Which of the crystals that contain aluminium has the wanted effective hole mass: work so far

Using optB86b-vdW in VASP, we calculate the effective hole mass of 9 crystals that contain aluminium one at a time until we find one at 0.323 mₑ, within 0.060 mₑ. We did not relax the structures with the same method. They had been relaxed with PBEsol before these calculations. The table below lists the band gap of each candidate, taken from earlier calculations.

\begin{tabular}{lr}
\hline
candidate & band gap (eV) \\
\hline
AlGa4InN6 (Cm) & 1.451 \\
AlInO3 (R-3c) & 2.248 \\
Al4GaInN6 (Cm) & 2.370 \\
LaScAl2O6 (I-42m) & 3.116 \\
InAlN2 (R3m) & 0.887 \\
AlGaS3 (R-3) & 1.680 \\
La2ScAlO6 (P4/mmm) & 2.967 \\
Al3AsP2 (Cc) & 1.508 \\
LaScAlBiO6 (Pm) & 1.972 \\
\hline
\end{tabular}

We let earlier results guide the search. For crystals that contain aluminium, those with a larger band gap have mostly shown a larger effective hole mass. The first candidate is AlGa4InN6, and its effective hole mass comes out as 0.497 mₑ. Since the value is too high, we picked InAlN2, which has a smaller band gap of 0.887 eV. The result is 0.357 mₑ. The result lies close enough to 0.323 mₑ, which makes this crystal the one we wanted. The search ended after two runs.